Which of 8 films with (100) faces that contain tungsten has a density of states near the Fermi level of 0.78 states/eV per atom, within 0.01 states/eV per atom? We calculate the density of states near the Fermi level for one candidate at a time with LDA in VASP 6.6.1. The table below gives the mean nearest-neighbour distance for each candidate, as obtained in earlier calculations.

```
candidate   crystal structure                    film  mean nearest-neighbour distance (Å)
WMoN2(100)               Pnnm                   4.9 Å                                 2.07
Al2W(100)                Cmmm                   7.3 Å                                 2.63
TaW5(100)                P2/m                  10.9 Å                                 2.62
W3Mo2(100)               C2/m                  19.2 Å                                 2.64
W4P3C(100)                  –  11 Å, C at the surface                                 2.32
WP(100)                     –  11 Å, P at the surface                                 2.43
NbW(100)                 Cmmm                  11.2 Å                                 2.69
NbWO4(100)               Cmmm                  13.9 Å                                 1.96
```

Among films with (100) faces that contain tungsten, a larger mean nearest-neighbour distance has mostly gone together with a higher density of states near the Fermi level in earlier results. This helps us decide which candidate to try.

We start with WP(100), which gives 0.48 states/eV per atom.

To bring the result up, we choose NbW(100), whose mean nearest-neighbour distance is larger at 2.69 Å. The calculation gives 1.17 states/eV per atom.

A linear estimate from the last two results places the target near a mean nearest-neighbour distance of 2.54 Å. The closest remaining candidate is TaW5(100), at 2.62 Å, which gives 0.78 states/eV per atom.

This is the crystal we were looking for, and the search ends here.